## Tuning the in-plane stress of YB2 (P6/mmm) through the biaxial strain in the (0001) plane

The aim of this part is to find the biaxial strain in the (0001) plane at which the in-plane stress of YB2 (P6/mmm) reaches -3.58 GPa, to within 0.80 GPa, using PBE calculations in Quantum ESPRESSO 7.5. Only the settings -2, -1, +1 and +2 % were available for the runs.

I started with a run at -2 %, which gives -7.85 GPa. It is known that more stretching needs more tensile stress. As the current value was too low, this pointed towards +1 %, and that run returned 3.74 GPa. A straight line through the last two runs reaches the target at about -0.9 %, so the next run was made at the nearest available setting, -1 %, which gives -3.86 GPa. This is close enough to the target of -3.58 GPa, so the search ended after three runs.